The aim is to identify, among 12 crystals of two elements, one whose transverse speed of sound equals 1.494 km/s within 0.200 km/s. Each candidate is calculated separately in SevenNet using SevenNet-l3i5. The following table lists the mean nearest-neighbour distance of the candidates, taken from previous calculations.

```
candidate    structure  mean nearest-neighbour distance (Å)
Ni2Pd        CdI2 type                                2.516
CdTe          wurtzite                                2.868
SiSn              P3m1                                2.575
PbSe         rock salt                                3.110
FePb2           I4/mcm                                2.891
Pd3Ir       Cu3Au type                                2.781
Cr3B2           P4/mbm                                2.061
TaNb         CsCl type                                2.876
AlP           wurtzite                                2.381
Al5Ni2        P6_3/mmc                                2.413
Fe2Ni5            C2/m                                2.470
AlN        zinc blende                                1.906
```

Earlier results for crystals of two elements show that those with a larger mean nearest-neighbour distance mostly have a lower transverse speed of sound. This trend guides the choice of the next candidate. For the first candidate, Al5Ni2, the calculation yields 2.970 km/s. That is too high, so the next candidate has a larger mean nearest-neighbour distance: Pd3Ir, at 2.781 Å. It gives 2.160 km/s. The straight line defined by the last two results meets the target at a mean nearest-neighbour distance of approximately 3.084 Å. The next calculation is therefore for PbSe, whose mean nearest-neighbour distance of 3.110 Å is the closest available, and it gives 1.647 km/s. This is close enough to the target of 1.494 km/s, and the search concludes with this crystal after three runs.